The search covers 14 crystals of space group C2/m, looking for a band gap of 0.79 eV give or take 0.10 eV. Each candidate is calculated in turn, with r2SCAN in VASP 6.6.1. Before these calculations, each structure was relaxed using PBE. The mean atomic mass of each candidate is already known and is listed below.

\begin{tabular}{lr}
\hline
candidate & mean atomic mass (u) \\
\hline
Li5In3O4 & 36.9 \\
YSc5N6 & 33.1 \\
Zn2P2O7 & 27.7 \\
ZrSiSn2O8 & 40.4 \\
ZrNb2N3 & 53.2 \\
Sr2Zr2GaIr4 & 132.9 \\
Zr2TiSiO8 & 32.2 \\
CdSbS2Br & 75.6 \\
Ti3Ta2NbC6 & 55.9 \\
Nb3Mo4 & 94.6 \\
Sc4GaN5 & 32.0 \\
Cd5SeS4 & 76.9 \\
BaTi2O5 & 39.1 \\
MnGeS2 & 47.9 \\
\hline
\end{tabular}

In earlier results for crystals of space group C2/m, the band gap was mostly smaller where the mean atomic mass was higher. This rule, limited to crystals of space group C2/m, informs the selection.

Li5In3O4 is calculated first and gives 0.00 eV. That is too low, so next comes a crystal with a lower mean atomic mass: Zn2P2O7, at 27.7 u. It gives 4.24 eV. Linear estimate from the last two results: a mean atomic mass of about 35.2 u. The closest remaining candidate is YSc5N6, at 33.1 u. It gives 0.38 eV. Below the target, so the search moves to a lower mean atomic mass. Sc4GaN5, with 32.0 u, gives 0.85 eV. This crystal is the one sought. The search is complete after four runs.